## Identification of a crystal of prescribed work function among films with (0001) faces

Calculations with PBEsol in VASP were performed for one candidate at a time, in order to identify among 10 films with (0001) faces one whose work function is 5.1 eV, within 0.1 eV. Values of the mean nearest-neighbour distance, obtained in earlier calculations, are available for all candidates and are listed below.

```
candidate        crystal structure                     film  mean nearest-neighbour distance (Å)
Zn(0001)                       hcp                   21.6 Å                                2.612
La2Al3In3(0001)                  –   9 Å, In at the surface                                2.951
In(0001)                         –   8 Å, In at the surface                                3.272
Ti(0001)                       hcp                    9.2 Å                                2.704
Ru(0001)                       hcp                   10.6 Å                                2.585
Rh(0001)                       hcp                   13.2 Å                                2.637
CrSi2(0001)                 P6_222                   10.5 Å                                2.388
Sn2Pb3(0001)                     –  15 Å, Sn at the surface                                3.341
Lu(0001)                       hcp                   13.4 Å                                3.315
Ag(0001)                       hcp                   11.8 Å                                2.861
```

Earlier results for films with (0001) faces show that those with a larger mean nearest-neighbour distance mostly have a smaller work function. This relation was used to guide the choice of candidates. The search was begun with Ti(0001), for which 4.5 eV was obtained. As the value fell short of the target, Ru(0001), whose mean nearest-neighbour distance is smaller at 2.585 Å, was calculated next and gave 5.1 eV. This crystal was therefore identified as the one sought, after two runs.